Target mean nearest-neighbour distance of Ba2HfTiO6 (Fm-3m): search over biaxial strain in the (001) plane

The mean nearest-neighbour distance of Ba2HfTiO6 (Fm-3m) is to reach 2.1779 Å, within 0.0008 Å, by choice of the biaxial strain in the (001) plane. Runs use PBEsol in VASP 6.6.1. Calculations can be run at 0, +0.75, +1.5 and +2.25 % only.

At 0 % the result is 2.1728 Å.

So far the result is too low, and because stretching a crystal usually moves its atoms apart, the search moves to +0.75 %: 2.1764 Å.

Right direction, too short a step. The next run, at +2.25 %, gives 2.1848 Å.

The target is enclosed by the runs at +0.75 % and +2.25 %. The run at +1.5 % yields 2.1803 Å.

The search ends without a match. The results for +0.75 % and +1.5 %, which are neighbours, bracket 2.1779 Å, yet both fall outside the tolerance. The closest is +0.75 % at 2.1764 Å, and linear interpolation puts the target near +1.04 %.